**Selecting a crystal by its density of states near the Fermi level from among films with (100) faces that contain silicon**

Which of the 12 films with (100) faces that contain silicon reaches a density of states near the Fermi level of 0.76 states/eV per atom, within 0.02 states/eV per atom? The candidates are calculated in turn with PBE, using CP2K.

The following table gives the mean nearest-neighbour distance of the candidates, as obtained in earlier calculations.

| candidate | crystal structure | film | mean nearest-neighbour distance (Å) |
|---|---|---|---|
| CoNi2PtSi4(100) | P2_1/m | 7.7 Å | 2.302 |
| TiNiSi2(100) | – | 8 Å, Ti at the surface | 2.400 |
| WSi2(100) | I4/mmm | 9.7 Å | 2.574 |
| WSiGe(100) | I4mm | 6.5 Å | 2.593 |
| Ni4Si3Ge(100) | – | 10 Å, Ge at the surface | 2.309 |
| HfCo2Si2(100) | I4/mmm | 9.3 Å | 2.347 |
| TiPdSi2(100) | Pmn2_1 | 9.8 Å | 2.515 |
| Hf2Si3Ge(100) | C2 | 6.6 Å | 2.640 |
| ZrNiSi2(100) | Pmn2_1 | 7.7 Å | 2.430 |
| TiSi(100) | Cmmm | 5.4 Å | 2.643 |
| Al2WMoSi2(100) | – | 8 Å, Al at the surface | 2.605 |
| NiPtSi2(100) | Pmn2_1 | 10.5 Å | 2.333 |

Among films with (100) faces that contain silicon, a larger mean nearest-neighbour distance has mostly been found together with a higher density of states near the Fermi level in earlier results. The search makes use of this.

We begin with NiPtSi2(100), which gives 0.37 states/eV per atom. Too low. We move to a larger mean nearest-neighbour distance and take WSiGe(100), whose mean nearest-neighbour distance is 2.593 Å. The result is 0.76 states/eV per atom. Since this is within the tolerance, this crystal is the one that was looked for.